## Finding a crystal with the wanted density among crystals of two elements

Out of 9 crystals of two elements, I wanted one whose density came to 4.07 g/cm³ within 0.10 g/cm³. I ran PBE calculations in VASP, one candidate after another. Here is the mean atomic mass for each candidate, which was known beforehand.

| candidate | structure | mean atomic mass (u) |
|---|---|---|
| CdGe3 | I4/mmm | 82.57 |
| WGe5 | F-43m | 91.17 |
| InB5 | P6/mmm | 28.14 |
| As2S | P6/mmm | 60.63 |
| Si2P | P6/mmm | 29.05 |
| Hf3C4 | P6/mmm | 83.36 |
| GaAs3 | Pm-3n | 73.62 |
| WS3 | C2/m | 70.00 |
| CdO3 | ReO3 type | 40.10 |

I relied on a trend seen in earlier results for crystals of two elements: a higher mean atomic mass mostly came with a higher density.

I started with WS3, which gave 6.66 g/cm³. Too high, so I moved to a lower mean atomic mass and tried Si2P, whose mean atomic mass is 29.05 u. The result was 3.05 g/cm³. The last two points, on a straight line, pointed to a mean atomic mass of about 40.62 u. Among the remaining crystals, CdO3 with 40.10 u was closest. It gave 3.66 g/cm³. Too low, so I moved to a higher mean atomic mass and tried As2S, whose mean atomic mass is 60.63 u. The result was 5.36 g/cm³. After four runs, I stopped the search with nothing found. The target was 4.07 g/cm³. The results and the search rule put the wanted mean atomic mass between 40.10 u and 60.63 u, and no candidate left untried had a mean atomic mass there. The nearest we got was CdO3, with 3.66 g/cm³.